## Finding the biaxial strain in the (001) plane that gives ZnF2 (rutile) a target density

The aim of this search is to find the biaxial strain in the (001) plane at which the density of ZnF2 (rutile) reaches 4.856 g/cm³, within 0.008 g/cm³. Each run is a PBEsol calculation in VASP 6.6.1. Only the settings 0, +1, +2 and +3 % can be computed.

At 0 %, the first calculation gives 4.908 g/cm³. So far the value is too high. It is known that stretching a crystal usually lowers its density, and this points to +2 % as the next setting. The run there returns 4.803 g/cm³. From the last two runs, a linear estimate puts the target at about +1.0 %. The run is made at +1 %, the nearest available setting, and gives 4.856 g/cm³. The search is complete after three runs, because this value is within the tolerance.